We look for the pressure that brings the band gap of Mg2TiSiO6 (R3) to 3.416 eV, allowing a deviation of 0.009 eV. Each run uses LDA in FLEUR. All crystal structures had first been relaxed with PBE, and the calculations start from these. Only the settings 0, 3, 6 and 9 GPa are available for the runs, so the answer has to be one of these.

The search begins with a run at 6 GPa, which gives 3.397 eV.

The value lies below the target, but from one run we cannot tell which way to move. A run at 0 GPa gives 3.301 eV.

That step was in the wrong direction. On the other side, at 9 GPa, the result is 3.441 eV.

The closest result is the one for 6 GPa, at 3.397 eV, but it is still outside the tolerance. The target of 3.416 eV lies between the results for the neighbouring settings 6 GPa and 9 GPa, and a straight line between those two results reaches it at about 7.3 GPa.